### Matching a target maximum zone-centre phonon frequency without LO shift within crystals of space group Cm

Goal: among 12 crystals of space group Cm, one with a maximum zone-centre phonon frequency without LO shift of 321 cm⁻¹, within 20 cm⁻¹. Candidates run one by one with PET-OMat-S in UPET 0.3.1.

The candidates, with mean atomic mass as already known:

\begin{tabular}{lr}
\hline
candidate & mean atomic mass (u) \\
\hline
AlInB2Sb4 & 81 \\
Al4BiSb3 & 85 \\
LaLuTa2S8 & 78 \\
Y3Sc4N7 & 39 \\
Sc2Al3InN6 & 31 \\
Ti2Nb3MoN6 & 46 \\
TaNbAl4Ni2 & 62 \\
AlGa3In2P6 & 54 \\
Si6SnC & 37 \\
Co2NiRu & 69 \\
YSc2AlN4 & 33 \\
Mg5Se2S3 & 38 \\
\hline
\end{tabular}

Earlier results for crystals of space group Cm show that those with a higher mean atomic mass mostly have a lower maximum zone-centre phonon frequency without LO shift. This guides the choice. First candidate: Ti2Nb3MoN6, maximum zone-centre phonon frequency without LO shift 610 cm⁻¹. To bring the result down, AlInB2Sb4 was tried, having a higher mean atomic mass of 81 u. It gives 512 cm⁻¹. The result is too high, so Al4BiSb3 follows, its mean atomic mass higher at 85 u. Result 313 cm⁻¹. Done: Al4BiSb3 gives 313 cm⁻¹, in three runs.